**PtSi (Pnma): formation energy controlled by share of Si replaced by Ge**

The aim was to find the share of Si replaced by Ge for which the formation energy of PtSi (Pnma) equals -0.637 eV/atom within 0.009 eV/atom. All runs used PBE in GPAW 26.7.0. Calculations are available only at the following settings: 0, 25, 50, 75 and 100 %.

We began at 50 %, which yields -0.542 eV/atom. As the result lies above the target and a single run does not indicate which way to proceed, we tried 25 %, which gives -0.595 eV/atom.

A linear estimate from the last two results places the target near 5 %. At the closest available setting, 0 %, we obtain -0.642 eV/atom. With the target of -0.637 eV/atom reproduced within the tolerance, the search is complete.